## Searching crystals of space group Pmma for a chosen Debye temperature

We search 11 crystals of space group Pmma for a Debye temperature of 172 K, within 10 K. Candidates are calculated one by one with PET-OMAD-S in UPET 0.3.1. The mean nearest-neighbour distance of every candidate is known from earlier calculations. The table lists them.

```
candidate  mean nearest-neighbour distance (Å)
ZrTaN2                                    2.22
SiGe                                      2.38
OsRe                                      2.69
PtMo                                      2.72
NbPt                                      2.78
CdAu                                      2.90
SiSn                                      2.51
Ti2TaVMo2                                 2.68
VPt                                       2.65
TaMoN2                                    2.17
ZrHfV2Re2                                 2.73
```

Earlier results for crystals of space group Pmma link the two properties: a larger mean nearest-neighbour distance usually means a lower Debye temperature. We use this to choose.

1. First comes SiGe, with a result of 404 K.
2. Since the value is too high, the next candidate has a larger mean nearest-neighbour distance. That is NbPt, with 2.78 Å. Its result is 341 K.
3. This lies above the target. We move to a larger mean nearest-neighbour distance and pick CdAu (2.90 Å). It gives 167 K.

That matches the target of 172 K. The search ends here.